## Searching crystals of three elements for a given formation energy

We search 12 crystals of three elements for a formation energy of −1.222 eV/atom, within 0.100 eV/atom. The calculations use PBE in Quantum ESPRESSO 7.5. One candidate is done at a time. The mean atomic mass is known for all of them. It is listed below.

| candidate | mean atomic mass (u) |
|---|---|
| Pb5SeS4 (R-3m) | 124 |
| LiAlO2 (R3m) | 16 |
| Ta5NbB4 (P4/m) | 104 |
| HfNbO4 (R-3m) | 56 |
| Li2SnPb (P4/mmm) | 85 |
| CoCu6Ag (P4/mmm) | 69 |
| TiTaN2 (P-3m1) | 64 |
| NaBiO2 (P6_3/mmc) | 66 |
| AlIn4Sb5 (I-4) | 110 |
| ZrHfO4 (P2_1/m) | 56 |
| Si4GeSn3 (Cm) | 68 |
| NiRuSi4 (P4/mmm) | 45 |

The choice rests on earlier results for crystals of three elements. In these, the mean atomic mass and the formation energy mostly rise together. Pb5SeS4 is calculated first. It gives −0.559 eV/atom. The last result is too high. So a crystal with a lower mean atomic mass is next: Ta5NbB4, with 104 u. It gives −0.671 eV/atom. Too high. Next comes a crystal with a lower mean atomic mass, Li2SnPb (85 u). Result: −0.305 eV/atom. Li2SnPb breaks the rule of thumb. Its result lies further from the target. Other factors besides the mean atomic mass matter. The search continues. Since the result is too high, the next candidate has a lower mean atomic mass. This is TiTaN2, with 64 u. Its result: −1.207 eV/atom. This is the crystal that was sought.